A worked example: biaxial strain in the (0001) plane and the band gap of WTeSe (P-3m1)

Our question: at what biaxial strain in the (0001) plane does the band gap of WTeSe (P-3m1) reach 0.99 eV, within 0.01 eV? We answer it with HSE06@PBE calculations in GPAW 26.7.0. All structures had already been relaxed with r2SCAN+D3(BJ). The calculations here used those structures. The available settings are -1, 0, +1 and +2 %. No values in between can be computed here.

Run one, at 0 %, gives 1.07 eV. The result lies above the target. One run gives no direction, so we test +2 %. That gives 0.99 eV. The result lies within the tolerance. The search is over after two runs.